# Dependence of the mean nearest-neighbour distance of AgTe3 (Im-3m) on the share of Te replaced by Se and search for a target value

The question addressed here is which share of Te replaced by Se yields a mean nearest-neighbour distance of 2.762 Å for AgTe3 (Im-3m), within 0.010 Å. It is answered by r2SCAN calculations in VASP. Runs are possible at 0, 33.3, 66.7 and 100 % only, and no other settings were considered.

A first run at 66.7 % gives 2.862 Å. A second run is required because the first value lies above the target and a single point does not indicate the direction. At 33.3 %, 2.905 Å is obtained. The previous step went in the wrong direction, so the next calculation is performed at 100 %, on the other side, and gives 2.767 Å. This result meets the target within the tolerance. The search was accordingly concluded, three runs having been made in all.